This section identifies which of 15 crystals of space group I-4m2 has a minimum optical phonon frequency of 76.05 cm⁻¹, within 4.00 cm⁻¹. The minimum optical phonon frequency is calculated for one candidate at a time with PET-OMAD-S in UPET. Values of bulk modulus for the candidates, obtained in earlier calculations, are collected in the table below.

```
candidate     bulk modulus (GPa)
ScAl2N3                   175.11
HfPtRuSi2                 200.27
ZnHg2SeS2                  60.28
In2BP3                     85.19
YAl2In2N5                 148.65
KLiMgTe2                   19.09
KNaPdH4                    18.40
Zn2CdO3                   128.65
Cd5TeSe4                   48.92
MgHg2S3                    57.23
AlIn6N7                   138.91
Al3Ga2In2As7               62.12
Hf4CN2                    212.09
Ga3BiAs2                   54.63
SrCuAgGe2                  71.25
```

For crystals of space group I-4m2, previous results show a higher minimum optical phonon frequency in most cases where the bulk modulus is higher. This relation directs the search. KLiMgTe2 is taken first and gives 60.05 cm⁻¹. The value lies below the target. The search therefore moves to Cd5TeSe4, with a higher bulk modulus of 48.92 GPa, and obtains 29.41 cm⁻¹. For Cd5TeSe4, the value departs from the target rather than approaching it. The bulk modulus thus accounts for only part of the variation, and further candidates are needed. As the result falls short of the target, the next candidate has a higher bulk modulus. This is Zn2CdO3, at 128.65 GPa, which gives 73.41 cm⁻¹. This crystal is therefore the one sought, and the search ends.